**Screening crystals of space group Pm-3m for a target density**

One of 11 crystals of space group Pm-3m is wanted with a density of 9.63 g/cm³, within 0.50 g/cm³. Candidates are calculated one at a time with LDA, using VASP.

Each candidate comes with a known mean atomic mass, collected in the table below.

\begin{tabular}{lr}
\hline
candidate & mean atomic mass (u) \\
\hline
Os & 190.2 \\
Rh & 102.9 \\
Sn4TeSe3 & 104.9 \\
Mg & 24.3 \\
CaB6 & 15.0 \\
Ca3PbN & 68.3 \\
LuPd3B & 101.0 \\
Hf & 178.5 \\
Li3HSe & 20.2 \\
Co & 58.9 \\
W3N4 & 86.8 \\
\hline
\end{tabular}

For crystals of space group Pm-3m, previous calculations show that those with a higher mean atomic mass usually also have a higher density, and the search makes use of this trend. For Ca3PbN, the first crystal tried, the result is 3.05 g/cm³. The value lies below the target. A higher mean atomic mass is needed, and Sn4TeSe3, with 104.9 u, gives 6.51 g/cm³. That is too low, so the next candidate should have a higher mean atomic mass: Hf, with 178.5 u. It gives 13.18 g/cm³. After three runs, the search ends without a match. Judging by the results gathered so far and the rule that steered the search, the crystal we are looking for should have its mean atomic mass somewhere between 104.9 u and 178.5 u, yet none of the candidates still untried falls in that window. The nearest result came from Sn4TeSe3, at 6.51 g/cm³.